Among 14 crystals of space group R3m, we looked for a maximum zone-centre phonon frequency without LO shift of 686.56 cm⁻¹, within 30.00 cm⁻¹. The maximum zone-centre phonon frequency without LO shift was computed with PBEsol in Quantum ESPRESSO 7.5 for one candidate at a time. The table lists the mean atomic mass of each candidate, which was already known.

| candidate | mean atomic mass (u) |
|---|---|
| NbAu3Te3Se | 143 |
| Al2BiAs | 84 |
| ZnSiN2 | 30 |
| ZrVC2 | 42 |
| BaSrPI | 96 |
| Cd2PI | 96 |
| AlB4Sb4N | 57 |
| SiGe4SnN8 | 39 |
| TiNbC | 51 |
| ZnAlInO4 | 39 |
| MgCdO2 | 42 |
| GaHgSbSe | 118 |
| Cu3TeS3Cl | 56 |
| YInS2 | 67 |

Earlier results for crystals of space group R3m show that those with a higher mean atomic mass mostly have a lower maximum zone-centre phonon frequency without LO shift. We used this to guide the choice.

For SiGe4SnN8, the first candidate, the maximum zone-centre phonon frequency without LO shift is 906.10 cm⁻¹. The result exceeds the target. YInS2, with its higher mean atomic mass of 67 u, gives 265.13 cm⁻¹. A linear estimate places the target near a mean atomic mass of 49 u. The closest remaining candidate is TiNbC, with 51 u, which gives 671.78 cm⁻¹. This crystal meets the target of 686.56 cm⁻¹, and the search ends.